### Biaxial strain in the (001) plane as a control on the volume per atom of Ti7NiSi8 (Pm)

For Ti7NiSi8 (Pm), the question is which biaxial strain in the (001) plane yields a volume per atom of 14.12 Å³ within 0.02 Å³. Calculations with PBEsol, carried out in GPAW 26.7.0, provide the answer. It should be kept in mind that the calculations were restricted to -2.25, -1.5, -0.75 and 0 %.

Starting at −2.25 %, the result is 13.86 Å³. The current value is too low, and the physics offers a clear guide here: stretching a crystal usually gives it more volume. Following this, the search turns to −0.75 %, where the value is 14.11 Å³. This meets the target of 14.12 Å³ within the tolerance, which concludes the search after two runs.